Screening crystals that contain niobium for a target density of states near the Fermi level

This search aims to find which of 11 crystals that contain niobium reaches a density of states near the Fermi level of 0.64 states/eV per atom, to within 0.03 states/eV per atom. The calculations use PBE in Elk 10.4.9, one crystal after another. These calculations started from structures already relaxed with r2SCAN. The following table gives the known mean atomic mass for every candidate.

| candidate | mean atomic mass (u) |
|---|---|
| TaNbP2 (P-6m2) | 84.0 |
| Zr2Ti2NbN5 (Immm) | 44.1 |
| TiNbGe2 (Cmmm) | 71.5 |
| HfNbC (R3m) | 94.5 |
| Nb3Si (Pm-3n) | 76.7 |
| TaNbP2 (P4/mmm) | 84.0 |
| NbAg (P4/nmm) | 100.4 |
| TaNbCN (P4/mmm) | 75.0 |
| NbRh (Pmma) | 97.9 |
| NbMoN2 (P-3m1) | 54.2 |
| NbWSi3Ge (Cm) | 72.3 |

Past results for crystals that contain niobium suggest that a higher mean atomic mass mostly comes with a higher density of states near the Fermi level. The search leans on that tendency when picking candidates.

The search starts with TaNbCN, which gives 0.41 states/eV per atom. That is too low, so the next candidate should have a higher mean atomic mass: TaNbP2 (P-6m2), with 84.0 u. It gives 0.18 states/eV per atom. The result for TaNbP2 (P-6m2) moved away from the target, against the rule of thumb, so the mean atomic mass is evidently not all that counts. The search goes on. Since the value is below the target, the search moves to a crystal with a higher mean atomic mass, namely NbAg (100.4 u), which gives 0.80 states/eV per atom. That is too high, so the next candidate should have a lower mean atomic mass: HfNbC, with 94.5 u. It gives 0.66 states/eV per atom. That falls inside the tolerance, so this is the crystal the search set out to find.